## On the choice of strain along [001] under uniaxial stress that gives TaP (I4_1md) a desired uniaxial stress

This section follows a search for the strain along [001] under uniaxial stress that gives TaP (I4_1md) a uniaxial stress of −1.996 GPa, within 0.400 GPa, the uniaxial stress being calculated with LDA in SIESTA 5.4.2. Only the settings -2, -1, +1 and +2 % are open to calculation, which means that the value in question has to be located within this fixed set.

The search opens with a run at −2 %, which gives −4.318 GPa. It is known that more stretching needs more tensile stress. With the current value too low, this fixes the side on which the search must continue, and the run with −1 % returned −2.233 GPa. That is close enough to −1.996 GPa, so no further run is needed.